The biaxial strain in the (0001) plane at which the Fermi velocity of MoP (WC type) attains 6.432 ×10⁵ m/s, to within 0.030 ×10⁵ m/s, is to be determined. For this purpose, calculations are carried out with revPBE+SOC using FLEUR MaX-R8.1. The geometries had been obtained in advance by relaxation with PBE. The settings open to calculation are restricted to -2.4, -1.6, -0.8 and 0 %.

A first calculation is made at -0.8 %, giving 6.249 ×10⁵ m/s.

This value is too low. Since a single run does not show in which direction to proceed, a second run is made at -1.6 %. It gives 6.446 ×10⁵ m/s.

The tolerance is thereby met, and no further runs are needed.